The density of Na3I2Br (P-3m1) was calculated with VASP 6.6.1 at the PBE level for several values of the biaxial strain in the (0001) plane, until a value of 3.354 g/cm³ was reached within 0.006 g/cm³. The available settings are restricted to 0, +1, +2 and +3 %.

At 0 %, a value of 3.471 g/cm³ was obtained. The value obtained so far was too high. Since stretching a crystal usually lowers its density, the search moved to +2 %, which gave 3.395 g/cm³. From a straight line through the two most recent points, the target is expected at about +3.1 %. The run at +3 %, the nearest available setting, yielded 3.358 g/cm³. The target of 3.354 g/cm³ is thus met within the tolerance, and the search was concluded after three runs.